Matching a wanted Young's modulus across crystals that contain silicon

The question here is which of 13 crystals that contain silicon has a Young's modulus of 79 GPa, within 9 GPa. The Young's modulus is calculated for one candidate at a time with PET-OMAD-S in UPET.

As a starting point, the workflow draws on earlier calculations of the formation energy, listed here for every candidate.

```
candidate,structure,formation energy (eV/atom)
Ti3Mo3Si5,Cm,-0.38
Sc2ZnCuSi4,P-4m2,-0.48
V2WMoSi8,Cmm2,-0.54
RuSi,CsCl type,-0.72
Zr2Ti2SiGe,C2/m,-0.74
Cd2SiGeAsP3,P1,-0.13
SiPb9,R3m,0.32
TiSi3C4,Amm2,-0.12
Zr2SiGe3N8,Cm,-0.63
Si5GeSnPb,Cm,0.19
Hf2SiGe3,C2,-0.55
BSi2Sb,I-42d,0.11
Ti2SiGe,Immm,-0.57
```

The choice is guided by earlier results for crystals that contain silicon, where the Young's modulus is mostly lower when the formation energy is higher.

Beginning with BSi2Sb, the workflow obtains a Young's modulus of 143 GPa.

Since the result lies above the target, a crystal with a higher formation energy is taken next: SiPb9, at 0.32 eV/atom, which gives 26 GPa.

A straight line through the last two results puts the target at a formation energy of about 0.22 eV/atom. Of the remaining candidates, Si5GeSnPb comes closest with 0.19 eV/atom, and it gives 81 GPa.

Since the result lies within the tolerance around the target of 79 GPa, this crystal is the one sought, and the search is complete.